**Determination of the share of Cd replaced by Hg required for a target lattice parameter c in Mg2Cd3Te5 (I-4m2)**

For Mg2Cd3Te5 (I-4m2), the share of Cd replaced by Hg required to bring the lattice parameter c to 32.507 Å, within 0.006 Å, was established by a series of HSE06 calculations with the unnamed plane-wave code. The search is limited to the values 0, 16.7, 66.7, 83.3 and 100 %, at which calculations can be performed.

The search was started at 0 %, where 32.529 Å was found. The first run sat at the edge of the available settings and exceeded the target. The search therefore moved inward to 66.7 %, where the result was 32.451 Å. The target is reached at about 19 % according to a straight line through the last two results. At 16.7 %, the closest available setting, 32.508 Å was found. This result agrees with the target within the tolerance, so that no further runs were required.